### Selecting among crystals that contain tin by minimum direct gap

The question to be answered is which of 10 crystals that contain tin has a minimum direct gap of 1.7 eV, within 0.1 eV. The minimum direct gap is calculated for one candidate at a time with LDA in GPAW. All structures used here had been relaxed beforehand, with PBEsol.

Values of mean atomic mass, already available for all candidates, are listed here.

<table>
<tr><th>candidate</th><th>structure</th><th>mean atomic mass (u)</th></tr>
<tr><td>ZnSn5O6</td><td>Cm</td><td>62.9</td></tr>
<tr><td>Zn3Sn2Te4Se</td><td>Cm</td><td>102.3</td></tr>
<tr><td>Si3SnO8</td><td>C2/m</td><td>27.6</td></tr>
<tr><td>Sn3N4</td><td>P31c</td><td>58.9</td></tr>
<tr><td>SiGe2SnO8</td><td>Cmmm</td><td>35.0</td></tr>
<tr><td>SnC2O6</td><td>C222</td><td>26.5</td></tr>
<tr><td>HfSnO4</td><td>Cmmm</td><td>60.2</td></tr>
<tr><td>Sn4Se3S5</td><td>Cm</td><td>72.7</td></tr>
<tr><td>Mg2TiSnO6</td><td>R3</td><td>31.1</td></tr>
<tr><td>Na2CdSnSe3S</td><td>Cm</td><td>68.3</td></tr>
</table>

The selection is guided by earlier results for crystals that contain tin, in which a higher mean atomic mass mostly accompanies a smaller minimum direct gap.

The search is begun with Sn3N4, for which 0.3 eV is obtained. As the result is too low, Si3SnO8 is taken next, its mean atomic mass of 27.6 u being lower. The calculation gives 3.3 eV. A value above the target calls for a crystal with a higher mean atomic mass. The choice falls on SiGe2SnO8 (35.0 u), which yields 1.7 eV. The target of 1.7 eV is met by SiGe2SnO8, for which 1.7 eV is obtained. In all, three runs were needed.